To find the strain along [110] under uniaxial stress that brings the mean nearest-neighbour distance of Ga4AsP3 (P-43m) to 2.3684 Å (within 0.0009 Å), a series of PET-MAD-S 1.6 calculations was run in UPET. Runs are available only at -2.4, -1.2, 0, +1.2 and +2.4 %.

First, at +1.2 %: 2.3775 Å. The value so far is too high. Since stretching a crystal usually moves its atoms apart, the next run moves to -1.2 %, which gives 2.3681 Å. This lies within tolerance of the target of 2.3684 Å, and the search ends after two runs.